### Crystals of space group I-4 with a target band gap: a computational search

Among 8 crystals of space group I-4, we seek one with a band gap of 0.836 eV within 0.200 eV. The band gap is calculated for one candidate at a time with r2SCAN+D4 in VASP. All calculations were performed on structures previously relaxed at the PBEsol level. Known values of mean atomic mass for the candidates are given below.

| candidate | mean atomic mass (u) |
|---|---|
| BNO4 | 14.8 |
| AlInHgSe4 | 94.0 |
| ZnCd2HgTe4 | 125.1 |
| LiBePS4 | 25.0 |
| BAsO4 | 25.0 |
| BPO4 | 17.6 |
| In2HgSe4 | 106.6 |
| MgAg2SiS4 | 49.5 |

For crystals of space group I-4, prior data suggest that the mean atomic mass and the band gap move in opposite directions: a higher mean atomic mass mostly coincides with a smaller band gap. This relation is used to guide the search.

We begin with BNO4, for which the band gap comes out as 7.222 eV. This result is too high, so a crystal with a higher mean atomic mass is chosen next: ZnCd2HgTe4, with a mean atomic mass of 125.1 u. It gives 0.915 eV. This crystal is therefore the one sought, and the search ends after two runs.